**Selecting from crystals that contain indium by band gap**

Calculations with PBEsol+D3(BJ) in PySCF 2.15.1, done for one candidate at a time, are used to find which of 11 crystals that contain indium has a band gap of 0.749 eV, within 0.060 eV. The crystal structures were relaxed with PBEsol before these calculations. For each candidate, the table gives the known mean atomic mass.

```
candidate	mean atomic mass (u)
InAs (wurtzite)	94.87
InP (wurtzite)	72.90
AlGaIn2O6 (P-6m2)	42.23
GaIn3Sb4 (P-43m)	112.65
In6SbAs2P3 (P31m)	87.79
InN (wurtzite)	64.41
Al3In2P5 (R3m)	46.55
In2S3 (P6_1)	65.16
Al3Ga2InN6 (P3m1)	34.94
InP (zinc blende)	72.90
GaIn3N4 (P-43m)	58.78
```

For crystals that contain indium, earlier results point to a trend: a higher mean atomic mass mostly comes with a smaller band gap. The choice of candidates follows it.

A first calculation, for InAs, yields a band gap of 0.000 eV.

Too low. Moving to a lower mean atomic mass, the next choice is InN (64.41 u), which yields 0.000 eV.

For Al3Ga2InN6, chosen for its lower mean atomic mass of 34.94 u after a result that was too low, the calculation gives 1.143 eV.

From a linear estimate through the last two results, the target lies near a mean atomic mass of 45.10 u. The closest remaining candidate is Al3In2P5, at 46.55 u, which gives 0.996 eV.

This is too high, so a crystal with a higher mean atomic mass comes next: GaIn3N4, whose mean atomic mass is 58.78 u. It gives 0.000 eV.

After five runs, the search ends without a match. The results and the guiding rule place the mean atomic mass of the wanted crystal between 46.55 u and 58.78 u, but no candidate not yet tried lies in that interval. Closest result: Al3In2P5, with 0.996 eV.